Finding a target volume per atom among crystals that contain molybdenum

The task: among 11 crystals that contain molybdenum, find one with a volume per atom of 13.14 Å³, within 0.30 Å³. Each candidate is calculated in turn with MACE-MPA-0 in MACE. Known beforehand is the mean atomic mass of each candidate:

```
candidate  structure  mean atomic mass (u)
MoSiN2          R-3m                    38
TiRu6Mo        P-6m2                    94
VMoN2           R-3m                    44
TaMoCN        P4/mmm                    76
NbAlMo          P3m1                    72
Mo3P           I-42m                    80
MoSnSe4         Imma                    88
NbMo7           C2/m                    96
TiMoSi4         P2/c                    43
MoS        NiAs type                    64
TaWMo           P3m1                   154
```

For crystals that contain molybdenum, earlier results help. When the mean atomic mass is higher, the volume per atom is mostly larger as well. The choice follows this trend. Candidate one is MoSiN2. Its calculated volume per atom is 9.30 Å³. This falls short. A higher mean atomic mass should help, so MoS is tried. Its mean atomic mass is 64 u, its result 14.55 Å³. By a straight line through the last two points, the target needs a mean atomic mass near 57 u. VMoN2 is closest, at 44 u, and gives 9.43 Å³. After three runs, no match has turned up. The guiding rule, together with these results, places the wanted mean atomic mass between 44 u and 64 u. No candidate left to try lies inside that window. Of all the crystals computed, MoS came nearest, with 14.55 Å³.